A wanted density among crystals of space group I4/mmm

A density of 7.1 g/cm³ is wanted, within 0.3 g/cm³. The candidates are 10 crystals of space group I4/mmm. Each is calculated in turn, with PBE+D4 in VASP. The mean atomic mass of each candidate is available beforehand. It is shown here.

| candidate | mean atomic mass (u) |
|---|---|
| Sn | 118.71 |
| YNi2P2 | 53.65 |
| Mg | 24.30 |
| Sb | 121.76 |
| MoSi2 | 50.71 |
| In | 114.82 |
| Cu | 63.55 |
| SiO2 | 20.03 |
| Ba4Sb2N | 115.26 |
| Lu2BiN2 | 117.39 |

The choice is guided by earlier results for crystals of space group I4/mmm. In these, a higher mean atomic mass mostly went with a higher density.

The first choice is MoSi2, with a result of 6.4 g/cm³. The result is too low. A higher mean atomic mass is therefore sought. YNi2P2 is chosen (53.65 u), and it gives 6.5 g/cm³. Too low a value is found. Next comes In, whose mean atomic mass is higher, at 114.82 u. The result is 7.3 g/cm³. This crystal meets the requirement. The search is finished after three runs.